The task is to find the share of La replaced by Mg that brings the volume per atom of LaIn3 (Cu3Au type) to 27.039 Å³, within 0.100 Å³, using r2SCAN in the unnamed plane-wave code. Our options for the calculation are 0, 33.3, 66.7 and 100 %. Any answer has to be one of these.

First we try 33.3 %, which gives 26.367 Å³.
That's too low, and from one run we can't tell which way to move, so the next run is at 100 %. It gives 24.309 Å³.
Drawing a straight line through these two points, the target falls at roughly 12 %. We go to 0 %, the closest setting we can use, and get 27.088 Å³.
So we are within the tolerance of the target and can stop here.